Going through crystals of space group Pmm2 to match a shear modulus

Let's search 11 crystals of space group Pmm2 for one whose shear modulus comes to 47.1 GPa, within 3.0 GPa, calculating one candidate at a time with LDA in VASP 6.6.1.

From earlier calculations we already know the formation energy of each candidate:

| candidate | formation energy (eV/atom) |
|---|---|
| SiGeSn2 | 0.106 |
| Al4AsP3 | -0.567 |
| NaLaTi2O6 | -3.456 |
| AlGa3SbAs3 | -0.261 |
| Cd4Te3S | -0.416 |
| Cd4Te2SeS | -0.455 |
| BaSrTiSnO6 | -3.078 |
| BaZr2PbO6 | -3.258 |
| AlTlAsP | -0.155 |
| AlGaIn2As4 | -0.281 |
| Al6Sb2As3P | -0.344 |

Going by earlier results for crystals of space group Pmm2, those whose formation energy is higher mostly have a shear modulus that is lower. That steers the next pick.

1. Our first calculation is for Cd4Te3S, which comes to 15.7 GPa.
2. The result lies below the target. The next candidate therefore has a lower formation energy, namely BaSrTiSnO6 at -3.078 eV/atom, and gives 98.6 GPa.
3. That is too high, so a crystal with a higher formation energy comes next: Al4AsP3, with a formation energy of -0.567 eV/atom. It gives 45.5 GPa.

This is the crystal that meets 47.1 GPa, and we stop.